Sought: one of 8 crystals with the rock-salt structure that contain selenium with a density of 5.85 g/cm³, within 0.08 g/cm³. Candidates are calculated one at a time with PBE in GPAW.

The candidates and their known mean atomic mass are as follows.

<table>
<tr><th>candidate</th><th>mean atomic mass (u)</th></tr>
<tr><td>LaSe</td><td>108.9</td></tr>
<tr><td>GaSe</td><td>74.3</td></tr>
<tr><td>CaSe</td><td>59.5</td></tr>
<tr><td>ScSe</td><td>62.0</td></tr>
<tr><td>AsSe</td><td>76.9</td></tr>
<tr><td>NiSe</td><td>68.8</td></tr>
<tr><td>MnSe</td><td>67.0</td></tr>
<tr><td>CuSe</td><td>71.3</td></tr>
</table>

Within crystals with the rock-salt structure that contain selenium, earlier results show mean atomic mass and density mostly rising together, a higher mean atomic mass with a higher density. This guides the search.

1. First candidate: LaSe. Its density comes out as 6.36 g/cm³.
2. The value lies above the target, so AsSe is chosen for its lower mean atomic mass, 76.9 u. It yields 5.86 g/cm³.

This meets the target within the tolerance, so the search ends here with this crystal.